# Screening crystals of space group I-4 by formation energy

Among 14 crystals of space group I-4, the aim was a formation energy of -0.591 eV/atom to within 0.100 eV/atom. Each candidate was calculated in turn with PBEsol in VASP. Values of volume per atom for all candidates were already available from earlier calculations:

| candidate | volume per atom (Å³) |
|---|---|
| HfNbSi2O8 | 9.5 |
| YTaSi2O8 | 9.9 |
| BeAu2SnS4 | 20.3 |
| LiGeBS4 | 18.7 |
| GaInNiTe4 | 28.8 |
| ZnGaInTe4 | 31.1 |
| InCuSn2P4 | 23.1 |
| Y2WSiO8 | 11.5 |
| BaCaHfSnO6 | 13.4 |
| MgCu2SnTe4 | 29.3 |
| Ga4InP5 | 21.0 |
| CaCu2PbSe4 | 26.2 |
| W2SiGeO8 | 10.1 |
| LiLaW2S8 | 23.1 |

In earlier results for crystals of space group I-4, the formation energy was mostly higher when the volume per atom was larger. The candidates were chosen with this in mind. We started with Ga4InP5, which gave -0.358 eV/atom. This was too high, so the next candidate had a smaller volume per atom: LiGeBS4, at 18.7 Å³. It gave -0.640 eV/atom. This crystal was the one sought, which ended the search.